Density of GeBi2Te2S2 (Imm2) as a function of pressure

Goal: find the pressure at which the density of GeBi2Te2S2 (Imm2) reaches 7.2 g/cm³, within 0.1 g/cm³. Calculations with PBEsol in the unnamed code are used to answer this. Runs can be done at 0, 2, 4 and 6 GPa only.

A first run is made at 6 GPa and gives 7.4 g/cm³. Result too high at this point. It is known that pressure raises the density. Following that, 2 GPa was tried and gave 7.0 g/cm³. Drawing a straight line through the two latest results puts the target at about 4.0 GPa, so 4 GPa is used as the nearest available setting. Result: 7.2 g/cm³. This meets the tolerance. Search finished.

Below is the full list of runs, kept in the order in which they were done.

| pressure (GPa) | density (g/cm³) |
|---|---|
| 6 | 7.4 |
| 2 | 7.0 |
| 4 | 7.2 |